The target was a longitudinal speed of sound of 2.948 km/s, within 0.200 km/s, among 14 crystals of three elements. Calculations used MACE-MPA-0 in MACE, one candidate at a time. The mean atomic mass of each candidate was already known and is listed below.

```
candidate     structure  mean atomic mass (u)
Zn2GeO4           I-42d                  38.2
Zr5C2N3            R-3m                  52.2
LuSiO              R-3m                  73.0
Al2SbAs             R3m                  62.7
Mg2SeS             P3m1                  39.9
Ge2TeSe             R3m                  88.0
NiReSb     half-Heusler                 122.2
Zn2CuO3            P3m1                  40.4
ZrVN             Pmn2_1                  52.1
LaAl3Pd2         P6/mmm                  72.1
MgZn4O5          P6_3mc                  36.6
ScAlO3             Imma                  24.0
ScGa5N6              R3                  39.8
MgHgO2             P3m1                  64.2
```

Among crystals of three elements, a higher mean atomic mass had mostly gone with a lower longitudinal speed of sound in earlier results. The search used this as a guide, within crystals of three elements only.

The first calculation, for Zn2GeO4, returned 5.742 km/s. Since the value exceeded the target, Ge2TeSe was chosen for its higher mean atomic mass of 88.0 u. Its result was 2.875 km/s. It matched 2.948 km/s within the tolerance, which identified it as the crystal looked for. The search took two runs.